# Screening crystals that contain indium for a target band gap

Among 10 crystals that contain indium, which one has a band gap of 0.650 eV, to within 0.100 eV? Candidates are calculated one after the other with GLLB-SC in GPAW 26.7.0. The atomic positions and cell parameters were fixed at the result of a preceding relaxation with r2SCAN. The known values of mean atomic mass for the candidates are given below.

| candidate | structure | mean atomic mass (u) |
|---|---|---|
| AlInP2 | I-42d | 51 |
| In2AsP | P-4m2 | 84 |
| InS | Pnnm | 73 |
| In2Ge2O7 | Fd-3m | 44 |
| In2AsP | Cm | 84 |
| In2O3 | R-3c | 56 |
| YIn2N3 | C2/c | 60 |
| Cs2InAgF6 | Fm-3m | 60 |
| Al2In2AsP3 | Amm2 | 56 |
| ZnInSiN3 | Cc | 42 |

In earlier results for crystals that contain indium, those with a higher mean atomic mass have mostly shown a smaller band gap. The search makes use of this relation when selecting candidates.

The first calculation is carried out for YIn2N3 and yields a band gap of 1.819 eV. Being above the target, this result points to a crystal with a higher mean atomic mass. InS, whose mean atomic mass is 73 u, gives 2.462 eV. The calculation for InS moves the result away from the target. Since this contradicts the rule of thumb, the mean atomic mass cannot be the only relevant factor. The search proceeds with the remaining candidates. Since the result exceeds the target, the next candidate should have a higher mean atomic mass. In2AsP (P-4m2), at 84 u, is selected and yields 0.593 eV. This crystal meets the criterion, and no further candidates need to be examined.